# Searching films with (11-20) faces for a chosen electron affinity

The question is which of 11 films with (11-20) faces has an electron affinity of 2.1 eV, within 0.1 eV. We calculate the electron affinity one candidate at a time, with BLYP in SIESTA. The structures used here were not relaxed with the same method. They had been relaxed earlier with PBEsol. From earlier calculations we already know the band gap of every candidate. They are collected here.

```
candidate          crystal structure                    film  band gap (eV)
YAlO3(11-20)                       –   8 Å, O at the surface          4.168
RhF3(11-20)                     R-3c                   4.9 Å          0.280
LuYO3(11-20)                    P3m1                   3.6 Å          3.062
Y3Al3Se2O7(11-20)                  –  8 Å, Se at the surface          2.647
MgCdSeS(11-20)                  P3m1                   6.3 Å          2.621
ScInO3(11-20)                    R3c                  10.8 Å          2.150
Al4C3(11-20)                    R-3m                   5.0 Å          0.315
SnGeSiC(11-20)                   R3m                   7.5 Å          0.186
Ga3SbAsP(11-20)                 P3m1                   8.1 Å          0.979
ZnTe(11-20)                 wurtzite                   4.3 Å          3.159
Li2NbBiO6(11-20)                 R-3                   5.2 Å          1.150
```

Among films with (11-20) faces, a larger band gap has mostly gone with a smaller electron affinity in earlier results. We use this to decide which candidate to try. For Ga3SbAsP(11-20), the first candidate, the electron affinity is 3.5 eV. Since the value is too high, we pick a candidate with a larger band gap. That is ScInO3(11-20), at 2.150 eV, which yields 4.1 eV. The result for ScInO3(11-20) moved away from the target, against the rule of thumb, so the band gap is not all that counts. We continue with the search. Since the value is too high, we pick a candidate with a larger band gap. That is YAlO3(11-20), at 4.168 eV, which yields 2.0 eV. So this is the crystal in question, and no further candidates need to be checked.